### Searching among crystals of space group P-3m1 that contain molybdenum for a given formation energy

We look among 12 crystals of space group P-3m1 that contain molybdenum for one with a formation energy of 0.2661 eV/atom, within 0.0300 eV/atom. The candidates are calculated one after the other with PBE, using VASP. For each candidate, the mean nearest-neighbour distance is already known from previous calculations. These values are collected below.

```
candidate    mean nearest-neighbour distance (Å)
Cr2MoO9                                   1.8202
Au5Mo                                     2.7885
TiMoSe2                                   2.5885
TaMoC2                                    2.2336
ReMoP2                                    2.4473
Ta5MoC6                                   2.2271
NbMo5N6                                   2.1854
Hf3Mo3Si2C4                               2.2729
HfMoP2                                    2.5214
Zr3Mo3Si2C4                               2.2813
Ti3Mo3Si2C4                               2.2082
Zr4Mo2CN                                  2.4555
```

Since earlier results for crystals of space group P-3m1 that contain molybdenum show the formation energy mostly to be higher when the mean nearest-neighbour distance is larger, the candidates are chosen with this in mind.

1. Starting with Ti3Mo3Si2C4, we obtain a formation energy of −0.5357 eV/atom.
2. The result is below the target. We therefore move to a larger mean nearest-neighbour distance and take Au5Mo (2.7885 Å), which gives 0.2821 eV/atom.

Since this agrees with 0.2661 eV/atom, the crystal sought has been found, after two runs.